The search covers 13 crystals of three elements. Goal: a volume per atom of 18.13 Å³, within 0.70 Å³. Each candidate is run separately with MACE-MPA-0+D3(BJ) in MACE. For all candidates, the mean atomic mass is available beforehand:

| candidate | mean atomic mass (u) |
|---|---|
| Pb2CO2 (I-4m2) | 91.68 |
| Li2HfO3 (C2/c) | 40.06 |
| Al3InO6 (Cm) | 29.18 |
| InAuF4 (Cmmm) | 64.63 |
| MgCdO2 (P3m1) | 42.18 |
| TaBO4 (I4_1/amd) | 42.63 |
| AlBiO3 (cubic perovskite) | 56.79 |
| NbBiO4 (P-1) | 60.98 |
| LiGaSe2 (I-42d) | 58.65 |
| Mg4ZnO5 (C2/m) | 24.26 |
| B3PN2 (Amm2) | 15.24 |
| GePbP2 (R3m) | 85.44 |
| InCuBr4 (C2/m) | 83.00 |

In earlier results on crystals of three elements, mean atomic masses and volumes per atom mostly rise together: a higher mean atomic mass, a larger volume per atom. That guides the choice.

AlBiO3 comes first, with a volume per atom of 10.81 Å³. To bring the value up, the next candidate has a higher mean atomic mass: GePbP2 (85.44 u). It returns 26.10 Å³. The last two points suggest, on a straight line, a mean atomic mass of about 70.51 u. With 64.63 u, InAuF4 is the closest remaining choice, giving 17.67 Å³. InAuF4 meets the target with 17.67 Å³, after three runs.